The question is at which pressure the volume per atom of Cd4Te2SeS (Pm) equals 30.130 Å³, to within 0.060 Å³. It is answered by PBEsol calculations carried out in CP2K 2026.2. Runs are available only at the following settings: 0, 0.5, 1 and 2 GPa.

First run: setting 0.5 GPa, result 30.470 Å³. Because pressure lowers the volume per atom, and the value obtained so far is too high, the search moves to 2 GPa. This run gives 29.610 Å³. The last two results, joined by a straight line, put the target near 1.09 GPa. The run is made at 1 GPa, the closest available setting, and gives 30.168 Å³. This meets the target within the tolerance, which concludes the search.